At which share of Zn replaced by Cd does the mean nearest-neighbour distance of Mg2Zn4Se5S (P3m1) reach 2.4812 Å, within 0.0070 Å? Calculations with PBE in the unnamed code answer this. Calculations can be run at 0, 25, 50, 75 and 100 % and at no other settings.

The search starts at 25 % with a result of 2.5156 Å. The result lies above the target, and a single run gives no direction. The run at 0 % gives 2.4763 Å.

The result lies within the tolerance of the target, and the search stops after two runs. An exact value of 2.4812 Å would lie at about 3.1 %, by interpolation.